The task is to find the biaxial strain in the (001) plane at which Pt2Si (I4/mmm) has a c-axis Drude plasma energy of 5.9 eV, to within 0.2 eV, using calculations with PBEsol in Quantum ESPRESSO 7.5. Keep in mind that runs are available only at -3, -1.5, 0, +1.5 and +3 %, so the answer has to be one of these values.

The first calculation, at 0 %, yields 9.2 eV. The value lies above the target. Since one run does not show the direction, we try −1.5 % next, which gives 9.4 eV.

The direction was wrong, so we move to the other side, to +3 %. The result is 5.9 eV. This lies within the tolerance of the target, so the search ends here.